Using PW91 in GPAW, we work through 9 crystals that contain gallium, one at a time, in search of a minimum direct gap of 0.5 eV within 0.1 eV. The calculations start from crystal structures relaxed with PBEsol. For all candidates, the mean atomic mass is known in advance, as the following table shows.

```
candidate     structure  mean atomic mass (u)
Al2GaInSbAs3       Amm2                  73.1
AlGaCu2O4         P-3m1                  36.0
Ga2InN3            P3m1                  49.4
Al2GaP3           I-4m2                  36.1
CaGaTlN2             Cm                  68.4
Ga2InBN4           P3m1                  40.1
Ga2InBN4             Pm                  40.1
AlGaIn2O6            R3                  42.2
ScAl2GaN4          P3m1                  28.1
```

Earlier results establish a rule that holds for crystals that contain gallium: as the mean atomic mass rises, the minimum direct gap mostly falls. This rule steers the search.

We begin with AlGaCu2O4, which gives 2.2 eV. The result is too high. A higher mean atomic mass points to CaGaTlN2, with 68.4 u, and the calculation gives 0.7 eV. Drawing a straight line through the two latest results, we expect the target at a mean atomic mass of about 72.7 u. We take Al2GaInSbAs3, at 73.1 u the closest left, and obtain 0.5 eV. This crystal meets the target of 0.5 eV, and the search stops.